The aim here is to find the biaxial strain in the (0001) plane at which MoSe2 (R3m) has a density of 6.99 g/cm³, within 0.01 g/cm³. The density was calculated with PBE+D3(BJ) in VASP. Runs could be performed only at -1.5, -0.75, 0, +0.75 and +1.5 %.

A first run at 0 % gives 7.14 g/cm³. Our value is too high. We know that stretching a crystal usually lowers its density, so the next setting to try is +0.75 %, and it yields 7.06 g/cm³. Fitting a straight line to the last two points gives an estimate of about +1.41 %. The next run is at the nearest available setting, +1.5 %, and gives 6.99 g/cm³. This is within the tolerance, so the search is complete.